This entry determines the volume per atom at which the pressure of PbSe (rock salt) reaches -8.9 GPa, within 0.1 GPa, using RPBE+D3(BJ) calculations in VASP. Of all possible settings, only 26.951, 27.524, 28.098 and 29.244 Å³ are covered by calculations.

The search begins at 29.244 Å³, with a result of -10.9 GPa. Given that a smaller volume means a higher pressure, and that the present result is too low, the search continues with 28.098 Å³. The value there is -9.7 GPa. Drawing a straight line through the two latest results puts the target near 27.33 Å³. At 27.524 Å³, the nearest setting, the result is -8.9 GPa. With that, the result lies within the tolerance, and the search stops after three runs.